The task is to find an elastic constant C33 of 139.5 GPa, within 4.0 GPa, among 11 crystals that contain magnesium. Candidates are calculated one at a time using LDA in GPAW. Below is the formation energy of each candidate, as obtained in earlier calculations.

```
candidate,formation energy (eV/atom)
MgCdS2 (P3m1),-1.11
Mg2SnS3 (P-3m1),-1.19
BaMg2As2 (P-3m1),-0.97
BaMg2Bi2 (P-3m1),-0.68
Mg3Te2Se (P3m1),-0.95
MgZnO2 (P-4m2),-2.30
CsMg4As2P (P4/mmm),-0.69
CsRbMgSe2 (P-4m2),-0.87
MgZnSe2 (P3m1),-0.93
MgHg2Te3 (I-4m2),-0.38
MgZn2Se3 (I-4m2),-0.85
```

Among crystals that contain magnesium, a higher formation energy has mostly gone with a lower elastic constant C33 in earlier results, and the search uses this as a guide.

First, CsMg4As2P: the result is 47.0 GPa. This is too low, so the next candidate has a lower formation energy: MgZnO2, with -2.30 eV/atom. It gives 161.0 GPa. Since the value is above the target, we turn to Mg2SnS3, with a higher formation energy of -1.19 eV/atom. It returns 134.3 GPa. The search ends without a match. From the results so far and the rule that guided the search, the wanted crystal should have a formation energy between -2.30 eV/atom and -1.19 eV/atom, but none of the untried candidates lies in that range. The closest result was that of Mg2SnS3, at 134.3 GPa.